## Searching crystals that contain mercury for a chosen volume per atom

So here's the problem: of 15 crystals that contain mercury, which one has a volume per atom of 26.5 Å³, to within 0.7 Å³? We'll compute the volume per atom one candidate at a time, with SevenNet-l3i5+D3(BJ) in SevenNet. For each candidate the mean atomic mass is already available, as listed below.

| candidate | structure | mean atomic mass (u) |
|---|---|---|
| MgZnHgTe3 | Imm2 | 112.2 |
| HgCl | I4/mmm | 118.0 |
| HgCdSe2 | P-4m2 | 117.7 |
| CdHg3Te4 | P-43m | 153.1 |
| Zn3HgTe4 | P3m1 | 113.4 |
| CdHg5S6 | Pm | 109.0 |
| ZnHgS2 | R3m | 82.5 |
| ZnHg5S6 | Pm | 105.1 |
| Zn3CdHgS5 | R3m | 66.9 |
| MgHg4O5 | R3m | 90.7 |
| ZnHgTeSe | R3m | 118.1 |
| HgAs2O6 | P-31m | 49.6 |
| Zn2HgTe3 | P1 | 119.0 |
| HgF2 | fluorite | 79.5 |
| HgSb2O6 | P-31m | 60.0 |

The choice is guided by earlier results for crystals that contain mercury, in which a higher mean atomic mass mostly came with a larger volume per atom.

We start with MgHg4O5, and its volume per atom comes out at 16.8 Å³.

The value is below the target, so we move to Zn2HgTe3, with its higher mean atomic mass of 119.0 u. It gives 27.2 Å³.

So this crystal is the match, and the search ends after two runs.